### Matching a wanted Debye temperature among crystals that contain zinc

This search runs through 17 crystals that contain zinc, one PET-OMat-S calculation in UPET 0.3.1 at a time, until a Debye temperature of 516.4 K, within 10.0 K, turns up.

The table below shows the mean nearest-neighbour distance of every candidate, taken from earlier calculations.

| candidate | structure | mean nearest-neighbour distance (Å) |
|---|---|---|
| Zn2CdHgTe4 | Cm | 2.732 |
| ZnCuAgSiTe4 | I-4 | 2.624 |
| Zn2CdHg3Te3S3 | Cm | 2.529 |
| LaZnCo2Ni2 | Ama2 | 2.533 |
| Mg2Zn5CdTe8 | R3m | 2.710 |
| ZnAlPdPt5 | I2_12_12_1 | 2.751 |
| ZnCdHgTe3 | Imm2 | 2.784 |
| Zn4TeSe2S | Pm | 2.447 |
| Zn2Re2O7 | Fd-3m | 2.008 |
| CaZnNiP2 | I-4m2 | 2.516 |
| SrMgZnN2 | P2/m | 2.248 |
| ZnCo6P4 | P-6m2 | 2.267 |
| ZnHg4Te3S2 | R3m | 2.672 |
| Zn4NiCu3 | I4/mmm | 2.583 |
| Zn3Cd3TeSe3S2 | P31m | 2.495 |
| MgZnCd2Se2S2 | Fmm2 | 2.476 |
| Mg3ZnGe2Sn2N8 | P1 | 1.982 |

Earlier results for crystals that contain zinc show that those with a larger mean nearest-neighbour distance mostly have a lower Debye temperature. This trend guides the choice of candidates.

The first candidate is Zn4NiCu3, and its Debye temperature comes out at 308.1 K. Since the value lies below the target, we choose SrMgZnN2 for its smaller mean nearest-neighbour distance, 2.248 Å. Its result is 520.3 K. This is the crystal the search is after, found after two runs.